### Finding the pressure that gives LiNbO3 (R-3c) a target band gap

We determine the pressure at which LiNbO3 (R-3c) has a band gap of 2.51 eV. The tolerance is 0.01 eV. Calculations use PBEsol as implemented in the unnamed plane-wave code. Calculations are available only at -2, -1, 0, 0.3, 0.7, 1.5, 3, 5, 7.5 and 10 GPa.

Our first run uses 0 GPa and returns 2.55 eV. The first value is too high. To learn which way to move, we run at 0.7 GPa. This gives 2.57 eV. Fitting a straight line to the last two points gives roughly −1.40 GPa. The nearest setting we can use is −1 GPa. It returns 2.53 eV. A straight line through the last two runs reaches the target near −1.85 GPa. The nearest available setting is −2 GPa. It gives 2.51 eV. The search is complete after four runs, as this result lies within the tolerance.